The aim is to find the thickness of a hydrogen-capped film with (001) faces at which the minimum direct gap of Ge (P4_32_12) equals 1.91 eV to within 0.07 eV. I use PBE calculations carried out with VASP 6.6.1. I could only run calculations at 3.6, 5.3, 7.1 and 8.9 Å, so the answer is restricted to these settings.

I begin at 8.9 Å, where I find 1.33 eV. I began at an extreme of the setting range and obtained a value below the target. That left settings on one side only, and I continued with 7.1 Å, which yielded 1.48 eV. Moving on in the same direction to 5.3 Å, since the last step fell short, I find 1.92 eV. This matches the target of 1.91 eV within the tolerance, so I stopped the search after three runs.